Tuning the electron affinity of BiIO (single layer) by biaxial strain in its plane

This search looks for the biaxial strain in its plane that brings the electron affinity of BiIO (single layer) to 5.23 eV. A deviation of up to 0.02 eV is accepted. All runs use LDA in VASP 6.6.1. Calculations could be carried out at 0, +0.75, +1.5 and +2.25 % and at no other settings.

Run one is at 0 %, with a result of 4.88 eV. Since the first setting lies at one end of the range, a result that is too low leaves only one side open. The search moves to +1.5 %. This run gives 5.12 eV. A straight line through the last two runs reaches the target at about +2.19 %. The nearest available setting is +2.25 %. It gives 5.23 eV. The result falls within the tolerance. In total, the search took three runs.